Among 12 crystals that contain barium, we want one whose Debye temperature comes to 262.28 K, within 20.00 K. The calculations use LDA in VASP, one candidate at a time. The table below lists the volume per atom for each candidate, taken from earlier calculations.

```
candidate                  volume per atom (Å³)
CsBa2PCl2 (P-6m2)                         34.13
BaScO2F (P4/mmm)                          13.77
BaSn2PbO6 (P4/mmm)                        13.49
BaTaO3 (cubic perovskite)                 13.25
BaSr2Al3Si3H3 (R3)                        18.56
CsBa2PBr2 (P-6m2)                         36.66
Ba3SnO (Pm-3m)                            30.30
Ba2ZrPbO6 (P4/mmm)                        14.82
BaSrZrTiO6 (F-43m)                        12.97
BaLiTeF (P4/nmm)                          22.86
BaLaFe2O6 (Fm-3m)                         11.12
Ba6GeSnO2 (Fm-3m)                         29.59
```

Earlier results for crystals that contain barium show that those with a larger volume per atom mostly have a lower Debye temperature. We use this to guide our choice. The first candidate is BaTaO3, which gives 476.51 K. We are above the target, which points to a larger volume per atom. The next candidate is BaLiTeF, with a volume per atom of 22.86 Å³, and it gives 250.27 K. This crystal meets the target of 262.28 K, so no more candidates need to be checked. In total the search took two runs.